**Finding the strain along [0001] under uniaxial stress that gives CdPbSeS (R3m) a chosen transverse strain**

The question here is at which strain along [0001] under uniaxial stress the transverse strain of CdPbSeS (R3m) reaches −0.6 %, within 0.1 %. I answered it with PBEsol calculations in ABINIT 10.8.3. The calculations can only be done at -2, -1, +1 and +2 %.

I started at +1 %. This gives −0.4 %.

So far the result is too high. Since a crystal that is stretched in one direction usually shrinks across it, the next setting should be +2 %. The run with +2 % gives −0.7 %. This result is within the tolerance of the target. The search ends here.